We look for the biaxial strain in the (100) plane that brings the median optical transition energy of MgSiAs2 (I-42d) to 4.606 eV, with a tolerance of 0.005 eV. The calculations use SCAN as implemented in VASP. The choice is restricted to the settings -4.5, -3, -1.5 and 0 %, since runs are possible at these values only.

At 0 %, the starting point, the result is 4.532 eV. With the first run already at an end of the range and its value too low, there was just one direction left to go. Moving that way to -1.5 % gave 4.575 eV.

A straight line through the last two runs reaches the target at about -2.6 %. The nearest available setting is -3 %, which gives 4.604 eV. This is close enough to the target of 4.606 eV, within the tolerance, and the search ends after three runs.

The runs discussed so far are gathered below, listed in the sequence in which they were done.

```
strain (%)  median optical transition energy (eV)
0                                           4.532
-1.5                                        4.575
-3                                          4.604
```